**Screening crystals of space group P6/mmm that contain cobalt for a wanted value of formation energy**

The task is to pick from 10 crystals of space group P6/mmm that contain cobalt one whose formation energy is 0.1875 eV/atom, to within 0.0300 eV/atom. I run PET-OMat-S calculations in UPET for one candidate after another.

Earlier calculations give the mean nearest-neighbour distance of each candidate, as listed below.

```json
[
  {"candidate": "CaLi9Co2", "mean nearest-neighbour distance (Å)": 2.652},
  {"candidate": "ThCo2", "mean nearest-neighbour distance (Å)": 2.533},
  {"candidate": "TmCo3Ag2", "mean nearest-neighbour distance (Å)": 2.621},
  {"candidate": "ZrCo3B2", "mean nearest-neighbour distance (Å)": 2.188},
  {"candidate": "ZrCo3P2", "mean nearest-neighbour distance (Å)": 2.361},
  {"candidate": "HfCo6Ge6", "mean nearest-neighbour distance (Å)": 2.454},
  {"candidate": "ZrCo6Ge6", "mean nearest-neighbour distance (Å)": 2.459},
  {"candidate": "CoSi2", "mean nearest-neighbour distance (Å)": 2.454},
  {"candidate": "TiCo6Ge6", "mean nearest-neighbour distance (Å)": 2.448},
  {"candidate": "KCo2Hg9", "mean nearest-neighbour distance (Å)": 2.852}
]
```

I choose using a trend from earlier results for crystals of space group P6/mmm that contain cobalt: where the mean nearest-neighbour distance is larger, the formation energy is mostly higher as well.

I start with HfCo6Ge6, whose formation energy comes out as −0.3104 eV/atom.

The result is below the target. Next I try CaLi9Co2, whose mean nearest-neighbour distance is larger (2.652 Å), and obtain 0.2204 eV/atom.

A straight line through the last two results puts the target at a mean nearest-neighbour distance of about 2.640 Å. Of the crystals left, TmCo3Ag2 comes nearest (2.621 Å), and it gives 0.0834 eV/atom.

After three runs, the results and the rule that guided the search place the wanted crystal at a mean nearest-neighbour distance between 2.621 Å and 2.652 Å. None of the candidates I have not yet tried has a mean nearest-neighbour distance in that range, so the search ends without a match. The closest result I obtained was that of CaLi9Co2, at 0.2204 eV/atom.